Target: a density of 6.43 g/cm³ for MoSi2 (I4/mmm), to within 0.02 g/cm³, by varying the pressure. Calculations were done with PBEsol in the unnamed plane-wave code. Only 0, 3, 6, 9 and 12 GPa can be used as settings for the runs.

At 0 GPa the result is 6.35 g/cm³. At this stage the value is too low. Given that pressure raises the density, the next setting is 3 GPa, at 6.43 g/cm³. That meets the tolerance, and the search finishes after two runs.